The task is to locate the share of Rb replaced by Cs for which the volume per atom of RbI (rock salt) equals 52.453 Å³, with a tolerance of 0.400 Å³. All runs use PBEsol in Quantum ESPRESSO. Calculations are available only at 0, 25, 50, 75 and 100 %, so the question can be answered only for these settings.

At 25 %, the initial calculation yields 50.533 Å³.

With the result below the target and no direction yet known, a second run at 50 % is needed. It gives 52.381 Å³.

Since the target of 52.453 Å³ is met within the tolerance, the search stops here.